## Net spin moment per atom screening of films that contain rhodium

We calculate the net spin moment per atom of 13 films that contain rhodium one by one with PBEsol in FLEUR until one lands within 0.04 μB of 0.56 μB. A prior PBE relaxation fixes the structures used here. The table below lists the density of states near the Fermi level of each candidate from earlier calculations.

| candidate | crystal structure | film | DOS within 0.2 eV of the Fermi level (states/eV per atom) |
|---|---|---|---|
| FeRh(110) | – | 11 Å, Fe at the surface | 0.9 |
| NiPtRh(0001) | – | 14 Å, Ni at the surface | 2.0 |
| PdPtRh(0001) | – | 14 Å, Pt at the surface | 2.0 |
| PtRh(111) | – | 9 Å, Rh at the surface | 2.1 |
| Mg2Fe3Rh5(110) | – | 11 Å, Mg at the surface | 0.6 |
| In2Fe3Rh5(110) | – | 11 Å, In at the surface | 0.7 |
| FeRh2(001) | – | 12 Å, Fe at the surface | 1.5 |
| Zr2Fe3Rh5(110) | – | 11 Å, Zr at the surface | 1.0 |
| NiPdRh(0001) | – | 14 Å, Ni at the surface | 2.0 |
| CoRh2(11-20) | – | 8 Å, Co at the surface | 1.9 |
| CoRh(11-20) | WC type | 9.3 Å | 1.3 |
| NiRh2(001) | – | 12 Å, Ni at the surface | 1.7 |
| Co2Rh(10-10) | CdI2 type | 11.3 Å | 1.3 |

Among films that contain rhodium, those with a higher density of states near the Fermi level mostly have a smaller net spin moment per atom, according to earlier results. We use this to choose the next candidate. Starting with CoRh(11-20), we obtain 1.34 μB. Too high. The next choice is NiPtRh(0001), with a higher density of states near the Fermi level of 2.0 states/eV per atom, and it returns 0.52 μB. The result lies within the tolerance, so this is the crystal we look for, found after two runs.